# Finding the biaxial strain in the (100) plane that gives W3Si4Ge2 (Cm) a chosen density

Our goal is a density of 10.82 g/cm³ for W3Si4Ge2 (Cm), within 0.02 g/cm³, and the setting we can change is the biaxial strain in the (100) plane. We find it by running LDA calculations in Quantum ESPRESSO. The settings available to us are limited to 0, +0.75, +1.5 and +2.25 %, so the search has to stay within these values.

To start, we run the calculation at +2.25 %. It gives 10.56 g/cm³.

The value so far is too low. We know that stretching a crystal usually lowers its density, so the next setting should lie on the side this points to. We try +0.75 %, which gives 10.83 g/cm³.

Because this is within the tolerance, the search is finished after two runs.